Using r2SCAN in Quantum ESPRESSO 7.5, I search for the strain along [001] under uniaxial stress that gives BaTiO3 (cubic perovskite) a band gap of 2.167 eV, with a tolerance of 0.010 eV. I took the structures from an earlier relaxation with PBEsol. Only the following settings can be used for a run: 0, +1.5, +3 and +4.5 %.

The run at 0 % comes first and gives 2.312 eV.

Because the first run, at the end of the range, gave a value that was too high, I could only move in one direction. I chose +3 % and obtained 2.195 eV.

The direction was right, but the step fell short, so the next run is at +4.5 %. It yields 2.140 eV.

The search ends without a match. The target of 2.167 eV lies between the results for +3 % and +4.5 %, two neighbouring settings, but neither result is within the tolerance. The closest is +4.5 %, with 2.140 eV. A straight line between the two results reaches the target at about +3.8 %.

I collect all of the runs in the following table, in the order in which they were made.

```
strain (%)	band gap (eV)
0	2.312
3	2.195
4.5	2.140
```